The question addressed was which of 9 crystals that contain zirconium attains a density of 7.8 g/cm³, within 0.1 g/cm³. The density was calculated successively for single candidates, using PBE with VASP.

The table below gives the previously known mean atomic mass of each candidate.

\begin{tabular}{lrr}
\hline
candidate & structure & mean atomic mass (u) \\
\hline
Zr2Ta & antifluorite & 121 \\
Zr4Ag & Immm & 95 \\
Zr2SeS2 & P4/mmm & 65 \\
Zr2Mo & P6/mmm & 93 \\
Zr2Mo & cubic Laves & 93 \\
Zr3H2 & P6/mmm & 55 \\
ZrTi3C4 & Pm-3m & 35 \\
Zr3Si2F & R-3m & 58 \\
Zr2Si & P6/mmm & 70 \\
\hline
\end{tabular}

Earlier results for crystals that contain zirconium show that those with a higher mean atomic mass mostly have a higher density. This is used to guide the choice of candidates. A first calculation for ZrTi3C4 gave 5.3 g/cm³. A result below the target was obtained, so Zr2Mo (P6/mmm) was selected, having a higher mean atomic mass of 93 u. The calculation gave 7.8 g/cm³. This crystal meets the tolerance and is recorded as the result of the search, which required two runs.